At which pressure does the volume per atom of InBN2 (R3m) reach 10.074 Å³, within 0.030 Å³? Calculations with PBEsol in GPAW answer this. Calculations can be run at 0, 2.5, 5 and 10 GPa and at no other settings.

Starting at 0 GPa, the result is 10.365 Å³. The current value is too high. Since pressure lowers the volume per atom, the next run uses 5 GPa, which gives 10.087 Å³. That is close enough to 10.074 Å³, and no further runs are made.